**The biaxial strain in the (100) plane required for a given volume per atom of ZnCoSiO4 (Imma)**

The volume per atom of ZnCoSiO4 (Imma) depends on the biaxial strain in the (100) plane. The setting at which it reaches 10.00 Å³, within 0.03 Å³, is located here by calculations with PET-OMat-S in UPET 0.3.1. The available settings are restricted to -2, -1, 0, +1 and +2 %, and no intermediate values can be computed.

The initial run is made at 0 %. It gives 10.15 Å³. The value obtained so far is too high. Since stretching a crystal usually gives it more volume, the next run is made at -1 %, which gives 10.02 Å³. This result agrees with the target of 10.00 Å³ within the tolerance, and the search ends after two runs.